For Ga4As3N (I-42m), we search for the share of Ga replaced by Al that gives a density of 4.2 g/cm³ within 0.1 g/cm³, calculating each setting with PBE in VASP 6.6.1. Keep in mind that calculations are available only at 0, 25, 50, 75 and 100 %, so the answer has to be one of these settings.

The first run, at 0 %, gives 5.4 g/cm³. Result of the first run, at an extreme setting: too high. Settings on one side are therefore excluded, and 50 % is run next. It gives 4.5 g/cm³.

From the last two runs, a linear estimate gives roughly 67 %. The closest available choice is 75 %, where we find 4.1 g/cm³. The result lies within the tolerance, and we are done.